Finding a crystal with a given mean nearest-neighbour distance among crystals that contain oxygen

Which crystal has a mean nearest-neighbour distance of 2.0380 Å, within 0.0080 Å? There are 9 crystals that contain oxygen to choose from. We calculate the mean nearest-neighbour distance for one at a time, with PET-MAD-S 1.6+D3(BJ) in UPET. The mean atomic mass is known in advance for each crystal. Here are the values.

```
candidate,structure,mean atomic mass (u)
Hf3GeO8,C2/m,61
Zn2CdO3,Imm2,49
Ga2O3,Pbcn,37
Ga2O3,C2/m,37
SnSiO4,P-42_1m,35
LaGaO3,R-3c,51
TiO2,P6_222,27
SiSn2PbO8,Cmmm,50
PtO,P4_2/mmc,106
```

For crystals that contain oxygen, earlier results link the two properties: a higher mean atomic mass mostly comes with a larger mean nearest-neighbour distance. This tells us which candidate to try.

First we calculate SiSn2PbO8. This gives 1.9191 Å.

The value falls short of the target. Next is PtO, with a higher mean atomic mass, namely 106 u. The calculation gives 2.0361 Å.

The search ends here, since this crystal is the one we looked for.